Searching among crystals of space group R-3m for a chosen minimum direct gap

The aim of this search is to find which of 10 crystals of space group R-3m has a minimum direct gap of 0.92 eV, within 0.06 eV. The minimum direct gap is calculated with rVV10 in VASP 6.6.1 for one candidate at a time. The following table gives the mean atomic mass of each candidate, which is known beforehand.

| candidate | mean atomic mass (u) |
|---|---|
| Al4C3 | 21 |
| Sc2TeSe2 | 75 |
| SnS2 | 61 |
| Sc2SnTe4 | 103 |
| NaGaO2 | 31 |
| Sc2Te2Se | 85 |
| Bi2Te3 | 160 |
| Sc2GeTe4 | 96 |
| HfGeN2 | 70 |
| Sc2PbTe4 | 115 |

The choice was guided by a trend seen in earlier results for crystals of space group R-3m, namely that a higher mean atomic mass mostly comes with a smaller minimum direct gap.

The search begins with Bi2Te3, for which the calculation gives 0.22 eV.

The value falls short of the target, and the search therefore moves to a lower mean atomic mass. For Sc2PbTe4, with a mean atomic mass of 115 u, the result is 0.96 eV.

This crystal is therefore the one that was sought, found after two runs.